**Searching crystals that contain scandium for a given density**

Target: a density of 3.66 g/cm³, give or take 0.05 g/cm³. Candidates: 12 crystals that contain scandium. Method: rigid-ion Morse in LAMMPS 22 Jul 2025, one crystal per run. The mean atomic mass of every candidate is already known:

| candidate | mean atomic mass (u) |
|---|---|
| Sc2O3 (R3m) | 28 |
| MgSc3ZnAlO8 (R3m) | 27 |
| SrSc2TiO6 (P4/mmm) | 32 |
| MgSc2SnO6 (Imm2) | 33 |
| ScAl3O6 (P-3m1) | 22 |
| ScZn4AlO7 (P6_3/mmc) | 34 |
| ScAlO3 (C2/c) | 24 |
| Mg2Sc3AlO8 (R-3m) | 24 |
| Sc2O3 (Pna2_1) | 28 |
| SrSc2ZrO6 (R32) | 36 |
| ScAlO3 (I4/mcm) | 24 |
| ScAlCu2O4 (P-3m1) | 33 |

The choice is guided by earlier results for crystals that contain scandium, in which a higher mean atomic mass mostly meant a higher density.

1. SrSc2TiO6 first. Its density is 4.03 g/cm³.
2. Too high. So next a crystal with a lower mean atomic mass: Sc2O3 (R3m), whose mean atomic mass is 28 u. It gives 3.62 g/cm³.

That matches the target of 3.66 g/cm³, so this crystal is the one, found after two runs.